The aim is to find, among 12 crystals that contain tin, one with an elastic constant C11 of 121.0 GPa (tolerance 7.0 GPa). Each candidate is calculated in turn with PET-OMat-S in UPET 0.3.1.

From earlier calculations, the candidates have the following mean nearest-neighbour distances:

```json
[
  {"candidate": "Si4Ge3Sn5 (P3m1)", "mean nearest-neighbour distance (Å)": 2.543},
  {"candidate": "Ag2AuSn (P3m1)", "mean nearest-neighbour distance (Å)": 2.922},
  {"candidate": "CuPd2Sn (P3m1)", "mean nearest-neighbour distance (Å)": 2.662},
  {"candidate": "CdSnSeO2 (P4/mmm)", "mean nearest-neighbour distance (Å)": 2.328},
  {"candidate": "NbSi2SnC2 (P3m1)", "mean nearest-neighbour distance (Å)": 2.027},
  {"candidate": "Si2SnC3 (P6_3mc)", "mean nearest-neighbour distance (Å)": 1.929},
  {"candidate": "CrSn2 (P6_222)", "mean nearest-neighbour distance (Å)": 2.885},
  {"candidate": "MnFeCoSn (F-43m)", "mean nearest-neighbour distance (Å)": 2.582},
  {"candidate": "VSiSnC (P3m1)", "mean nearest-neighbour distance (Å)": 2.086},
  {"candidate": "V6SnSb (Pm-3)", "mean nearest-neighbour distance (Å)": 2.529},
  {"candidate": "CoAuSn2 (R3)", "mean nearest-neighbour distance (Å)": 2.625},
  {"candidate": "Si5Sn2 (R3m)", "mean nearest-neighbour distance (Å)": 2.438}
]
```

Earlier results for crystals that contain tin show that those with a larger mean nearest-neighbour distance mostly have a lower elastic constant C11, which guides the choice.

Starting with CdSnSeO2, the elastic constant C11 comes out as 263.6 GPa. Too high. Next is CrSn2, with the larger mean nearest-neighbour distance of 2.885 Å, giving 89.7 GPa. Since the value is too low, we pick CuPd2Sn with its smaller mean nearest-neighbour distance (2.662 Å) and obtain 107.5 GPa. A straight line through the last two results puts the target at a mean nearest-neighbour distance of about 2.493 Å. Closest among those left is V6SnSb (2.529 Å), which gives 226.2 GPa. The last two results, joined by a straight line, suggest a mean nearest-neighbour distance of roughly 2.647 Å. The remaining candidate nearest to it, CoAuSn2 at 2.625 Å, yields 121.7 GPa. The target, 121.0 GPa, is met within tolerance, so the search ends with this crystal after five runs.